Screening of crystals of space group Cmcm by effective hole mass

Target: effective hole mass of 2.35 mₑ, within 0.08 mₑ, among 13 crystals of space group Cmcm. Method r2SCAN, program GPAW, one candidate per run. For reference, the band gap of each candidate, known from previous calculations, is tabulated here.

<table>
<tr><th>candidate</th><th>band gap (eV)</th></tr>
<tr><td>RbAuSe</td><td>2.144</td></tr>
<tr><td>CsAgO</td><td>1.638</td></tr>
<tr><td>Ca4BiAsO</td><td>1.379</td></tr>
<tr><td>SrTlI3</td><td>3.796</td></tr>
<tr><td>CsCu2I3</td><td>2.622</td></tr>
<tr><td>KAuSe</td><td>2.232</td></tr>
<tr><td>NaMgF3</td><td>7.869</td></tr>
<tr><td>InBr</td><td>1.184</td></tr>
<tr><td>NaPF4</td><td>4.109</td></tr>
<tr><td>CrAsO4</td><td>1.492</td></tr>
<tr><td>CsAuSe</td><td>2.084</td></tr>
<tr><td>ZrAl2O5</td><td>5.314</td></tr>
<tr><td>SnS</td><td>0.441</td></tr>
</table>

The selection was guided by earlier results for crystals of space group Cmcm, according to which those with a larger band gap mostly have a larger effective hole mass.

CsCu2I3 is calculated first: 1.57 mₑ. This is too low, so a crystal with a larger band gap is taken next: NaPF4, with 4.109 eV. It gives 2.29 mₑ. This crystal is the one sought, and the search ends here.